A value of the strain along [001] under uniaxial stress is looked for at which the volume per atom of Sc2AlInN4 (P2/m) lies within 0.007 Å³ of 11.129 Å³. The calculations are done in MACE with MACE-MPA-0. Runs are restricted to a fixed set of settings, namely 0, +0.75, +1.5 and +2.25 %.

At 0 %, the first run gives 11.038 Å³.

The result obtained so far is too low. This can be corrected by using the fact that stretching a crystal usually gives it more volume. On that basis +1.5 % is chosen, giving 11.125 Å³.

The difference from the target, 11.129 Å³, is now within the tolerance, so the search can be ended.